## Search over strain along [100] under uniaxial stress for a target volume per atom in TiWO4 (Cmmm)

We have been determining, by calculation with PBE in VASP 6.6.1, which strain along [100] under uniaxial stress gives TiWO4 (Cmmm) a volume per atom of 11.42 Å³ to within 0.02 Å³. The calculations could only be carried out at 0, +1.5, +3 and +4.5 %, so the answer has to be read from these settings.

The search opened with a run at 0 %, which gave 11.09 Å³. The value obtained so far was too low, and since stretching a crystal usually gives it more volume, the search moved to +1.5 %, which gave 11.19 Å³.

Drawing a straight line through the two most recent results puts the target near +5.0 %. We therefore chose +4.5 %, which is as close as the settings allow, and found 11.41 Å³. The result matches the target of 11.42 Å³ within the tolerance, and with three runs made the search was finished.